The question is at which strain along [0001] under uniaxial stress the Fermi velocity of CuPt (R-3m) comes to 7.46 ×10⁵ m/s, within 0.02 ×10⁵ m/s. It was answered by calculations with optB86b-vdW using VASP 6.6.1. The structures used had been relaxed beforehand with PBE. No settings other than -1, 0, +1 and +2 % can be used in the calculations.

The first run, at 0 %, gave 7.33 ×10⁵ m/s. As the value was too low and the direction of change was not yet known, a second run was made at -1 %. It gave 7.18 ×10⁵ m/s. A straight line through the last two runs reaches the target at about +0.9 %. The nearest available setting, +1 %, gave 7.46 ×10⁵ m/s. The value agrees with the target of 7.46 ×10⁵ m/s within the tolerance, and the search was therefore stopped after three runs.